# Reaching a target lattice parameter a in Sr2BrN (R-3m) by varying the share of Sr replaced by Ba

We want the share of Sr replaced by Ba at which Sr2BrN (R-3m) has a lattice parameter a of 3.938 Å. A deviation of up to 0.009 Å is acceptable. The calculations use PBEsol in VASP 6.6.1. Runs are available only at 0, 25, 50, 75 and 100 %.

We begin at 0 %. The result is 3.892 Å.

The first run used an extreme setting. Its value is too low. Only settings on one side remain. The next run uses 25 %. It gives 3.941 Å.

This meets the target within the tolerance. The search took two runs.

Interpolation gives about 23.5 % as the setting for exactly 3.938 Å.